The task was to find the strain along [0001] under uniaxial stress that brought the density of K2LiOs2O6 (R-3) to 6.03 g/cm³, within 0.01 g/cm³. Each run was a SevenNet-l3i5 calculation done in SevenNet 0.13.0. We restricted ourselves to -2.4, -1.6, -0.8 and 0 %, because no calculations could be carried out at any other setting.

Our first run was at −1.6 %. It gave 6.06 g/cm³.

We were too high at this stage. Since stretching a crystal usually lowers its density, we moved to −0.8 %, on the side that should correct this. That run gave 6.03 g/cm³. This was within the tolerance, so the search stopped here.